How biaxial strain in the (001) plane controls the effective hole mass of Ge4TeSe2S (Pm)

For Ge4TeSe2S (Pm), the effective hole mass depends on biaxial strain in the (001) plane. Which value gives 0.683 mₑ, within 0.020 mₑ? rev-vdW-DF2 calculations in Quantum ESPRESSO decide. Only a limited set of settings is available. It consists of -1, 0, +1 and +2 %.

We start at 0 %. The result is 0.551 mₑ. This falls short of the target. A single point cannot show the way. At −1 %, the second run gives 0.503 mₑ. Next comes a linear estimate. The last two runs point to about +2.7 %. At +2 %, the closest setting, the result is 0.845 mₑ. Draw a straight line through the last two results. It hits the target at about +0.6 %. We run the nearest setting, +1 %, and get 0.673 mₑ. The result matches 0.683 mₑ within the tolerance. We stop here.